We vary the strain along [100] under uniaxial stress for In2Si2O7 (C2/m). The goal is a band gap of 2.778 eV, within 0.005 eV. The calculations use PBEsol in GPAW 26.7.0. The calculations can be done only at -2.4, -1.2, 0, +1.2 and +2.4 %.

A first run at +1.2 % gives 2.854 eV. We are above the target. With one run, the trend is unknown. The next run is at 0 % and gives 2.869 eV. The last change made things worse. The next setting is +2.4 %, on the opposite side. It yields 2.778 eV. The value lies within the tolerance. We stop after three runs.